The question considered is which biaxial strain in the (001) plane brings the mean nearest-neighbour distance of GaCuS2 (I-42d) to 2.3024 Å, with a tolerance of 0.0008 Å. It is answered by HSE06 calculations in the unnamed plane-wave code. The search is restricted to the computed settings, namely -1.5, -0.75, 0, +0.75 and +1.5 %.

Starting at 0 %, the value obtained is 2.3009 Å. As stretching a crystal usually moves its atoms apart, and the value obtained so far was too low, the search continued with +1.5 %. The result was 2.3092 Å. With the target enclosed by the runs at 0 % and +1.5 %, the next calculation is at +0.75 %, which gives 2.3051 Å. No setting meets the tolerance. The target of 2.3024 Å lies between the results for the neighbouring settings 0 % and +0.75 %, but neither is close enough. The closer of the two is 0 %, with 2.3009 Å. A straight line between the two results reaches the target at about +0.27 %.